This workflow searches 15 crystals of space group Cm that contain germanium for a density of 8.968 g/cm³, accepting results within 0.400 g/cm³. Each candidate is calculated in turn with PBEsol in VASP. The mean atomic mass of each candidate is already known and is listed below.

```
candidate     mean atomic mass (u)
Si4Ge3Sn2C3                  50.31
GaGe11                       72.39
BaAg2GeSeS3                  75.11
NaLiGe4N6                    33.71
Ge2B12C                      19.13
SiGe3Sn2N8                   42.53
Ir8Si7Ge                    112.94
Ta3Si4Ge2C5                  61.46
Si5Ge4PbC2                   55.18
Ge2BiSb3Te8                 124.31
Ir4SiGe3                    126.86
Si4GeSn3                     67.64
NbWSi2Ge2                    79.70
Ti2MoSi5Ge                   44.97
Cs2Ge2Br3Cl3                 75.71
```

Earlier results for crystals of space group Cm that contain germanium show that those with a higher mean atomic mass mostly have a higher density, and this guides the choice of the next candidate.

For the first candidate, GaGe11, the result is 6.564 g/cm³. The result lies below the target. We therefore move to a higher mean atomic mass and try Ir8Si7Ge (112.94 u), which gives 13.182 g/cm³. A straight line through the last two results puts the target at a mean atomic mass of about 87.12 u. Of the remaining candidates, NbWSi2Ge2 comes closest (79.70 u), and it gives 9.035 g/cm³. That matches the target within the tolerance, and the search stops.